For Co4NiRh (Cm), the biaxial strain in the (001) plane giving a volume per atom of 11.620 Å³ within 0.020 Å³ is located with PET-OMat-S calculations in UPET. Computations were restricted to 0, +1, +2 and +3 %.

A first run at +2 % gives 11.729 Å³. As stretching a crystal usually gives it more volume and the result so far is too high, the search moves to 0 %, giving 11.485 Å³. A straight line through the last two runs reaches the target at about +1.1 %. The nearest available setting, +1 %, gives 11.613 Å³. This lies within tolerance, so the search stops after three runs.